Finding a target minimum direct gap among crystals that contain lead

The task is to find, among 12 crystals that contain lead, one with a minimum direct gap of 2.7 eV, within 0.1 eV. Candidates are calculated one by one with r2SCAN in VASP. A relaxation with PBEsol preceded these calculations. The mean atomic mass of each candidate is already known:

\begin{tabular}{lrr}
\hline
candidate & structure & mean atomic mass (u) \\
\hline
BaZr2PbO6 & Pmm2 & 62.30 \\
Pb3Te2S & I4/mmm & 151.48 \\
Pb6TeS5 & P3m1 & 127.59 \\
La2ZnPbO6 & P4/mmm & 64.64 \\
Pb3TeSe2 & I4/mmm & 151.19 \\
NbAlPb2O6 & P4/mmm & 63.03 \\
Pb5Se2S3 & R-3m & 129.01 \\
ZrAl2PbO6 & Imm2 & 44.84 \\
ZrHfPb2O6 & Amm2 & 78.01 \\
HfTi2Pb3O9 & Pm & 69.32 \\
Pb5TeSe4 & R-3m & 147.95 \\
ZrTiPb2O6 & Pmm2 & 64.95 \\
\hline
\end{tabular}

For crystals that contain lead, a higher mean atomic mass mostly goes with a smaller minimum direct gap. We use this to pick the next candidate.

For Pb5TeSe4, the first candidate, the calculation gives 0.6 eV. Too low. Next comes a crystal with a lower mean atomic mass, ZrHfPb2O6 (78.01 u). Result: 2.6 eV. The result is within the tolerance. The search ends with this crystal.